One by one, 11 crystals that contain phosphorus are calculated with r2SCAN in the unnamed plane-wave code, with the goal of finding a mean nearest-neighbour distance of 2.400 Å within 0.006 Å. The table below lists the mean atomic mass of each candidate, which is already known.

| candidate | mean atomic mass (u) |
|---|---|
| Al2Ga3P5 (Imm2) | 41.80 |
| GaBP2 (Pmc2_1) | 35.62 |
| MgCdSi2P4 (I-4) | 39.60 |
| Ga2AsP (P3m1) | 61.34 |
| Al6GaP7 (R3m) | 32.03 |
| Ga6Sb2AsP3 (C2) | 69.14 |
| AlGaInP3 (Imm2) | 50.74 |
| LiTaGaP3 (Ama2) | 58.42 |
| In6SbAs3P2 (P31m) | 91.45 |
| Ag5PS4I2 (Amm2) | 79.36 |
| In5AsP3N (Imm2) | 75.60 |

Within crystals that contain phosphorus, earlier results link a higher mean atomic mass to a larger mean nearest-neighbour distance in most cases, which offers a guide for the search.

Starting with MgCdSi2P4, we obtain a mean nearest-neighbour distance of 2.329 Å. As the value is too low, the next candidate should have a higher mean atomic mass. For AlGaInP3, with 50.74 u, the calculation gives 2.404 Å. The search thus ends with this crystal, which matches the target of 2.400 Å within the tolerance. In total it took two runs.